# Adjustment of biaxial strain in the (001) plane to reach a prescribed minimum direct gap for Mg2ZnCl6 (C2/m)

For Mg2ZnCl6 (C2/m), the biaxial strain in the (001) plane giving a minimum direct gap of 4.93 eV within 0.02 eV is located with PBE+D3(BJ) calculations in VASP. The settings available for runs are limited to -2, -1, 0, +1 and +2 %.

The calculation at 0 % yields 4.79 eV. The value is too low. To find which way to go, a run at +2 % is made, giving 4.53 eV. A linear estimate from the last two runs puts the target near -1.1 %. At -1 %, the closest setting available, 4.92 eV is obtained. Since the target is reached within the tolerance, the search is complete.